Among 16 crystals of space group P2_1/m, one with a maximum zone-centre phonon frequency without LO shift of 374 cm⁻¹, within 10 cm⁻¹, was sought. The maximum zone-centre phonon frequency without LO shift was calculated for one candidate at a time with UPET at the PET-OMat-S level. From earlier calculations, the following values of bulk modulus are available for the candidates.

```json
[
  {"candidate": "CoPtSiGe", "bulk modulus (GPa)": 163.41},
  {"candidate": "HfTiCo2Si2", "bulk modulus (GPa)": 174.52},
  {"candidate": "ZrHfRuN3", "bulk modulus (GPa)": 232.34},
  {"candidate": "HfNbSiGe", "bulk modulus (GPa)": 148.16},
  {"candidate": "HfNb", "bulk modulus (GPa)": 116.69},
  {"candidate": "NiMoSiGe", "bulk modulus (GPa)": 155.26},
  {"candidate": "NiRuGe2", "bulk modulus (GPa)": 148.09},
  {"candidate": "Mn2CoNiP2", "bulk modulus (GPa)": 175.26},
  {"candidate": "CoPdB2", "bulk modulus (GPa)": 230.03},
  {"candidate": "AlCo2Ni", "bulk modulus (GPa)": 159.71},
  {"candidate": "HfNiSiGe", "bulk modulus (GPa)": 127.82},
  {"candidate": "TiVCo2Si2", "bulk modulus (GPa)": 187.80},
  {"candidate": "YSc2N3", "bulk modulus (GPa)": 173.71},
  {"candidate": "Ni4SiGe3", "bulk modulus (GPa)": 139.20},
  {"candidate": "TiVSi4", "bulk modulus (GPa)": 140.84},
  {"candidate": "Ni3Si2Ge", "bulk modulus (GPa)": 156.78}
]
```

For crystals of space group P2_1/m, it was found earlier that the maximum zone-centre phonon frequency without LO shift is mostly higher where the bulk modulus is higher. This trend is used in selecting candidates.

1. ZrHfRuN3 was calculated first, yielding a maximum zone-centre phonon frequency without LO shift of 620 cm⁻¹.
2. Since the last result was too high, a candidate with a lower bulk modulus was taken. For TiVCo2Si2 (187.80 GPa), 440 cm⁻¹ was obtained.
3. A linear estimate from the last two results indicated a bulk modulus of about 171.47 GPa. The nearest remaining candidate, YSc2N3 (173.71 GPa), yielded 611 cm⁻¹.
4. Contrary to the rule of thumb, the result for YSc2N3 departed from the target. The bulk modulus alone is thus insufficient as a guide, and the search was continued. A result above the target was obtained, so Ni4SiGe3 was selected, having a lower bulk modulus of 139.20 GPa. The calculation gave 367 cm⁻¹.

This crystal is therefore the one that was sought, and the search is ended.